Exercise: finding a wanted density among crystals that contain sulfur

We are given 13 crystals that contain sulfur. We look for one whose density equals 7.28 g/cm³ to within 0.20 g/cm³. Each candidate is calculated separately with MACE-MPA-0+D3(BJ) in MACE.

The following table lists the mean atomic mass of each candidate, which is known beforehand.

\begin{tabular}{lr}
\hline
candidate & mean atomic mass (u) \\
\hline
W2Mo2Se5S3 (Pm) & 87.55 \\
NaTaSO2 (P4/mmm) & 53.60 \\
SiSeS (Ima2) & 46.37 \\
WSeS (Imm2) & 98.29 \\
AlBiS3 (P3m1) & 66.43 \\
CaS (rock salt) & 36.07 \\
In4Se3S (Pm) & 91.03 \\
La2C2SO (Cm) & 58.32 \\
Zn4Se3S (Amm2) & 66.31 \\
BaSO3 (P2\_1/m) & 43.48 \\
SI2 (rutile) & 95.29 \\
GeSnSe2S2 (Pm) & 68.90 \\
CdCu2GeS4 (Pmn2\_1) & 55.05 \\
\hline
\end{tabular}

We can use a trend found in earlier results for crystals that contain sulfur. In these crystals, the density is mostly higher where the mean atomic mass is higher. That guides our choice. First we take AlBiS3. Its density is 4.68 g/cm³. This is too low. So we choose a crystal with a higher mean atomic mass: WSeS, with 98.29 u. It gives 8.45 g/cm³. A linear estimate from the last two results suggests a mean atomic mass of about 88.40 u. Among those left, W2Mo2Se5S3 is nearest, at 87.55 u. Its result is 7.41 g/cm³. The value matches the target within the tolerance. This crystal is the one sought, found after three runs.